At which biaxial strain in the (001) plane does the volume per atom of SiGe (Cm) reach 21.60 Å³, within 0.05 Å³? Calculations with Tersoff in LAMMPS 22 Jul 2025 answer this question. Runs are restricted to 0, +1, +2 and +3 %, and no intermediate settings can be computed.

With the first setting, +2 %, the value is 21.91 Å³.

Because stretching a crystal usually gives it more volume, a value that is too high calls for a move toward +1 %. The run there gives 21.59 Å³. Since the result falls within the tolerance of the target, the search ends.